**Dependence of the density of states near the Fermi level of TiTaCo6 (P4/mmm) on biaxial strain in the (100) plane**

Calculations with FLEUR at the WC level are used to find the biaxial strain in the (100) plane at which TiTaCo6 (P4/mmm) has a density of states near the Fermi level of 1.13 states/eV per atom ± 0.01 states/eV per atom. Structure relaxation was carried out with PBE prior to the calculations reported here. Runs exist for 0, +1.5, +3 and +4.5 % only. Other settings are not covered.

A first calculation at +4.5 % gives 1.10 states/eV per atom.

Result of the first run, at an extreme setting: too low. Settings on one side are therefore excluded, and +3 % is run next. It gives 1.13 states/eV per atom. This is within the tolerance, and the search ends.